Screening crystals of 5 elements by bulk modulus

I searched 9 crystals of 5 elements for a bulk modulus of 116.94 GPa, allowing 3.00 GPa either way, calculating one candidate at a time with SevenNet-0 in SevenNet.

The table below lists the formation energy of each candidate, taken from earlier calculations.

| candidate | structure | formation energy (eV/atom) |
|---|---|---|
| AlInCu2Sn2O8 | C2/m | -1.4265 |
| ScTiAlBiO6 | R3 | -2.5876 |
| MgZn2Cd3Se2S4 | P3m1 | -0.7673 |
| Mn2NiCuBiSb | P-4m2 | 0.0439 |
| KSrHfBiO6 | P4_2/mmc | -2.2620 |
| Zn2CdGeSn2O8 | C2/m | -1.3446 |
| Al4B4Sb2As5P | P1 | -0.0346 |
| CsKPbH6O6 | R3 | -1.2042 |
| Al5InSbAs4P | Cm | -0.4098 |

Among crystals of 5 elements, the earlier calculations mostly pair a higher formation energy with a lower bulk modulus. I applied this rule only to crystals of 5 elements when choosing the next candidate.

1. I calculated AlInCu2Sn2O8 first. The result was 127.55 GPa.
2. To bring the value down, I turned to a crystal with a higher formation energy. That was CsKPbH6O6, at -1.2042 eV/atom, which gave 24.20 GPa.
3. Following a straight line through the last two results leads to a formation energy of about -1.4037 eV/atom. I ran Zn2CdGeSn2O8, the nearest remaining candidate at -1.3446 eV/atom, and obtained 117.93 GPa.

With this result within the tolerance, the search is over after three runs, and this is the crystal I was after.